Using UPET with PET-OMat-S, we calculate the formation energy of 8 crystals of space group Cm that contain carbon one at a time until one comes within 0.05 eV/atom of 0.87 eV/atom.

The table below summarizes what earlier calculations give for the volume per atom of each candidate.

| candidate | volume per atom (Å³) |
|---|---|
| Si2GeSnC2 | 15.39 |
| Zr5Hf2CN6 | 12.14 |
| Hf2TaNbWC5 | 11.55 |
| SnC | 18.99 |
| TaSi2C3 | 12.60 |
| HfVSi8C10 | 11.12 |
| Si4Ge2Sn3C5 | 15.70 |
| Si3GeSnC | 19.20 |

Earlier work on crystals of space group Cm that contain carbon suggests a helpful rule for them: where the volume per atom is larger, the formation energy is mostly higher as well. This guides the choice. First up is Si2GeSnC2, which gives 0.31 eV/atom. With the result below the target, we try SnC, whose volume per atom of 18.99 Å³ is larger. Its result is 0.86 eV/atom. That makes it the crystal the search was after, and it ends after two runs.